Which biaxial strain in the (0001) plane gives LiNiO2 (R-3m) a volume per atom of 8.32 Å³, within 0.02 Å³? Runs with PBEsol in VASP 6.6.1 settle it. Runs are possible only at the following settings: -1.6, -0.8, 0, +0.8 and +1.6 %.

Starting at 0 % gives 8.24 Å³. +1.6 % comes next, because stretching a crystal usually gives it more volume and the value so far is too low. It gives 8.42 Å³. A straight line through the two latest runs points to about +0.71 %. The run at +0.8 %, closest to it, gives 8.33 Å³. This meets the target of 8.32 Å³ within the tolerance, and the search ends after three runs.